Using PBEsol in VASP 6.6.1, I searched for the share of I replaced by Br that brings the Debye temperature of KI (rock salt) to 158.4 K, within 2.0 K. Runs can be done at 0, 25, 50, 75 and 100 % and at no other setting.

I started at 100 %, which gave 172.6 K. My first run used a setting at one end of the available range, and its value was already too high. That left only the settings on one side, so I ran 50 % next, which gave 147.8 K. Following a straight line through the last two runs leads to about 71 %. The nearest available setting, 75 %, gave 158.6 K. Since this lies within the tolerance, no further runs were needed. The search took three runs in total.

All runs mentioned so far are listed below in the order in which they were run.

| share replaced (%) | elastic Debye temperature (K) |
|---|---|
| 100 | 172.6 |
| 50 | 147.8 |
| 75 | 158.6 |